HSE06@PBE calculations with GPAW 26.7.0 locate the thickness of a film with (10-10) faces giving AlN (wurtzite) an electron affinity of 2.626 eV (tolerance 0.009 eV). All crystal structures had been relaxed with PBEsol prior to these calculations. The accessible settings are restricted to 8.1, 10.8, 13.5 and 16.2 Å.

We begin at 8.1 Å and obtain 2.719 eV. An end setting was tried first, and its result exceeded the target. Settings on one side are left, so 13.5 Å is run next, yielding 2.571 eV. Between 8.1 Å and 13.5 Å lies the target, and at 10.8 Å, between them, the value is 2.627 eV. The result lies within tolerance, so the search stops after three runs.